# Matching a target volume per atom within crystals of space group C2/m that contain gallium

The study searches 11 crystals of space group C2/m that contain gallium for one with a volume per atom of 15.589 Å³, within 0.300 Å³. We compute the volume per atom for one candidate after another, using PET-OMAD-S in UPET 0.3.1. The following table lists the mean atomic mass, known beforehand for every candidate.

| candidate | mean atomic mass (u) |
|---|---|
| YSc2Ga3N6 | 39.3 |
| AlGaSbAs | 73.3 |
| GaInP2 | 61.6 |
| LaSc6GaN8 | 36.9 |
| Sc4GaInN6 | 37.4 |
| ScGaN2 | 35.7 |
| Sc3GaIn2N6 | 43.2 |
| Y6GaInN8 | 51.9 |
| Sc10GaInN12 | 33.4 |
| GaInCu2O4 | 47.0 |
| Al2Ga | 41.2 |

The search draws on earlier results for crystals of space group C2/m that contain gallium, in which the volume per atom is mostly larger where the mean atomic mass is higher.

ScGaN2 comes first and gives 10.361 Å³. Since the value lies below the target, we choose a higher mean atomic mass and calculate Y6GaInN8 (51.9 u), which gives 13.431 Å³. A linear estimate from the last two results suggests a mean atomic mass of about 63.3 u. Among those left, GaInP2 is closest with 61.6 u. Its result is 18.351 Å³. After three runs, the search ends without a match. The results so far and the search rule place the mean atomic mass of the wanted crystal between 51.9 u and 61.6 u, yet none of the untried candidates falls in that range. The closest result belongs to Y6GaInN8, at 13.431 Å³.